Among 10 crystals of three elements, one with a longitudinal speed of sound of 8.48 km/s, within 0.20 km/s, was sought. The longitudinal speed of sound was calculated for one candidate at a time with GPAW 26.7.0 at the PBE level. The candidates are listed below together with their volume per atom, taken from earlier calculations.

```
candidate         structure  volume per atom (Å³)
TiTaC2               P4/mmm                10.752
Nb2BP              P6_3/mmc                14.148
ScInN2                  R3m                15.222
Zn2TeSe               P-4m2                26.380
TiSnO4              P-42_1m                11.603
Zr2TaB6                R-3m                 9.857
YAlO3      cubic perovskite                10.280
Al3Sb2As               P3m1                27.831
LiPSe2                 C2/m                21.811
GeSnO4                 Cmmm                11.101
```

Among crystals of three elements, a larger volume per atom has mostly been found together with a lower longitudinal speed of sound in earlier results. The choice of the next candidate is guided by this. The first candidate was TiSnO4, for which a longitudinal speed of sound of 7.58 km/s was obtained. A result below the target was obtained, so Zr2TaB6 was selected, having a smaller volume per atom of 9.857 Å³. The calculation gave 8.35 km/s. The target of 8.48 km/s is thus met within the tolerance, and the search is concluded after two runs.